I looked for the biaxial strain in the (100) plane at which Sn2Pb8Te5Se5 (Cm) has a volume per atom of 29.973 Å³, allowing 0.030 Å³ either way, using PBEsol in VASP. Please keep in mind that the runs are restricted to -2.25, -1.5, -0.75 and 0 %.

I began at 0 %, which gave 30.401 Å³. With the result too high, I relied on the fact that stretching a crystal usually gives it more volume. That points towards -0.75 %, which gave 30.197 Å³. The last two runs, joined by a straight line, suggest about -1.57 %. At -1.5 %, the nearest setting available, the result was 29.991 Å³. With this result the target is met within the tolerance, after three runs.